At what biaxial strain in the (110) plane does the strain normal to the plane of Ca3Pb (Cu3Au type) come to -0.47 %, within 0.06 %? I answered this with r2SCAN calculations in VASP. It should be said that runs could only be carried out at -2, -1, +1 and +2 %, and no intermediate settings were considered.

At -2 %, the first calculation gives 0.61 %.

It is known that a crystal that is stretched in a plane usually gets thinner across it. As the result up to this point was too high, this pointed towards -1 %, which gave 0.29 %.

A straight line through the last two runs reaches the target at about +1.4 %. The nearest available setting is +1 %, which gives -0.26 %.

The last two runs, joined by a straight line, point to about +1.8 %. At +2 %, the closest setting to that, the value is -0.49 %.

As this falls within the tolerance, no further runs were needed.